This section searches 12 crystals of space group Pmmm for a net spin moment per atom of 1.252 μB within 0.020 μB. Each candidate is calculated in turn with PW91 in SIESTA. For the structures, we rely on a prior relaxation with PBEsol.

The following table shows the density of states near the Fermi level of each candidate, taken from earlier calculations.

```
candidate   DOS within 0.2 eV of the Fermi level (states/eV per atom)
Fe2PdPt                                                          0.64
Fe2CoNi4Pd                                                       0.60
Fe2CoNi4Pt                                                       0.59
FeCoNi2                                                          0.81
FeCoNiPd                                                         0.72
Fe2CoPt                                                          0.99
Co3Pd                                                            0.99
Co3Ag                                                            1.09
MnFeCoNi                                                         1.32
MnFe2CoNi4                                                       0.69
CoNiPt2                                                          1.12
Co3Cu                                                            1.09
```

Earlier results establish a rule that holds for crystals of space group Pmmm: as the density of states near the Fermi level rises, the net spin moment per atom mostly falls. This rule steers the search.

For the first candidate, Fe2CoNi4Pt, the calculation yields 1.300 μB.

Since the result is too high, the next candidate has a higher density of states near the Fermi level. We choose Fe2PdPt (0.64 states/eV per atom) and obtain 1.658 μB.

With Fe2PdPt, the search moves away from the target instead of toward it, so the density of states near the Fermi level is not the only factor. Since the result is too high, the next candidate has a higher density of states near the Fermi level. We choose Fe2CoPt (0.99 states/eV per atom) and obtain 1.865 μB.

The result for Fe2CoPt moves away from the target, against the rule of thumb, so the density of states near the Fermi level does not decide the matter on its own. Since the result is too high, the next candidate has a higher density of states near the Fermi level. We choose MnFeCoNi (1.32 states/eV per atom) and obtain 1.122 μB.

Since the result is too low, the next candidate has a lower density of states near the Fermi level. We choose Co3Ag (1.09 states/eV per atom) and obtain 1.263 μB.

This crystal is the one the search looks for, so it ends here.